We vary the strain along [110] under uniaxial stress for CsPbCl3 (cubic perovskite). The goal is a mean nearest-neighbour distance of 3.0268 Å, within 0.0007 Å. The calculations use PET-OMAD-S in UPET 0.3.1. Settings in between cannot be run. The allowed settings are 0, +1, +2 and +3 %.

The first setting tried is +2 %. It yields 3.0315 Å.

We are above the target. With one run, the trend is unknown. The next run is at 0 % and gives 3.0412 Å.

A linear estimate from the last two runs points to about +3.0 %. We take the nearest setting, +3 %. The result is 3.0270 Å.

This value is close enough to the target. No further runs are needed.